The formation energy of CsYCdSe3 (Cmcm) is to be brought to -1.335 eV/atom (tolerance 0.010 eV/atom) by varying the share of Se replaced by Te. Each run uses PBE in GPAW 26.7.0. The calculations can be done at 0, 16.7, 66.7, 83.3 and 100 % and at no other settings.

At 66.7 % the first run gives -1.199 eV/atom.

The value is above the target, and the direction is not yet known. Second run at 16.7 % gives -1.333 eV/atom. That meets the target -1.335 eV/atom within tolerance. Search stopped after two runs.